The question is at which strain along [11-20] under uniaxial stress the volume per atom of MoN (NiAs type) reaches 9.90 Å³, within 0.01 Å³. Calculations with PBEsol in VASP answer it. Runs are available only at 0, +1, +2 and +3 %.

Run one is at +1 % and gives 9.85 Å³. The last result was too low. The next setting was chosen on the side indicated by a known effect. That effect is that stretching a crystal usually gives it more volume. With +2 %, the value is 9.90 Å³. This value lies close enough to the target of 9.90 Å³. The search is complete.